Among 15 crystals of space group Pm-3m, we seek one with a heat capacity at 300 K of 18.0 J/(K·mol of atoms) within 0.3 J/(K·mol of atoms). The calculations use PET-OMAD-S as implemented in UPET, one candidate at a time.

The following table lists the volume per atom of every candidate from earlier calculations.

| candidate | volume per atom (Å³) |
|---|---|
| CsK3Br4 | 38.825 |
| Ti4CN3 | 9.411 |
| Y3AlC | 22.643 |
| NbO | 12.288 |
| Na4I3Br | 31.341 |
| Y4Se3S | 22.286 |
| Sr4TeSe3 | 31.426 |
| La4SbP3 | 28.786 |
| Lu3InC | 21.063 |
| YRh3B | 14.252 |
| HfTi3N4 | 9.903 |
| RbK3Cl4 | 31.714 |
| Mg8Ge3Sn | 22.446 |
| Sr3SnO | 26.386 |
| Cs3RbBr4 | 45.061 |

Previous results on crystals of space group Pm-3m indicate that the heat capacity at 300 K is mostly higher where the volume per atom is larger. The search relies on this trend.

Y4Se3S is calculated first. The result is 24.7 J/(K·mol of atoms). The result is too high. We therefore pick a crystal with a smaller volume per atom: Ti4CN3, at 9.411 Å³. It gives 17.9 J/(K·mol of atoms). The search is complete after two runs, as this crystal meets the target within the tolerance.